Control of mean nearest-neighbour distance in Ga2In6Te7S (Amm2) by strain along [100] under uniaxial stress

At which strain along [100] under uniaxial stress does the mean nearest-neighbour distance of Ga2In6Te7S (Amm2) reach 2.8499 Å, within 0.0020 Å? This is answered by calculations with PBE in VASP. Runs can be carried out at -2, -1, 0, +1 and +2 %, and at no other setting.

The first run, at +2 %, gives 2.8880 Å. So far the value is too high. It is known that stretching a crystal usually moves its atoms apart. The search therefore moves to +1 %, with the result 2.8771 Å. The value moved toward the target without reaching it, so we continue to 0 %. The result is 2.8673 Å. A straight line through the last two runs reaches the target at about -1.8 %. The nearest available setting is -2 %, which gives 2.8488 Å. The result lies within the tolerance of the target value, and the search stops after four runs.